# Finding, among crystals that contain carbon, a crystal that meets a required density

The task is to find one of 13 crystals that contain carbon whose density is 4.3 g/cm³, within 0.4 g/cm³. The density is obtained from calculations with PBEsol in VASP, made for a single candidate at a time. The table below lists the mean atomic mass, already known, for each of the candidates.

```
candidate	structure	mean atomic mass (u)
Zr2Hf2CN3	Imm2	74.18
Hf2Nb2PC2N	I4/mmm	76.47
LuNbC2	R-3m	72.97
Re6SiGeC2	P4/mmm	124.20
CuAsC2O6	R-3	25.85
Zr3Nb3CN5	Cm	52.87
NbMoCN	P3m1	53.72
Y2MgC2	P-6m2	45.23
Nb2AsC	P6_3/mmc	68.19
Mg3ZnC4N8	R-3m	18.65
Ta3CN2	R32	97.15
NbSnPbC	P3m1	107.71
ZrGeSnC	Pmm2	73.64
```

Previous calculations on crystals that contain carbon indicate that the density is mostly higher where the mean atomic mass is higher. This relation, limited to crystals that contain carbon, is used to choose the next candidate. The search starts with LuNbC2, and the result is 9.9 g/cm³. The value is above the target, and the next candidate is therefore Mg3ZnC4N8, whose mean atomic mass of 18.65 u is lower. Its result is 2.9 g/cm³. Joining the last two results by a straight line suggests a mean atomic mass of about 29.51 u for the target. Among the crystals not yet calculated, CuAsC2O6, with 25.85 u, lies nearest, and its result is 4.2 g/cm³. The value lies within the tolerance, so this is the crystal the search was meant to find.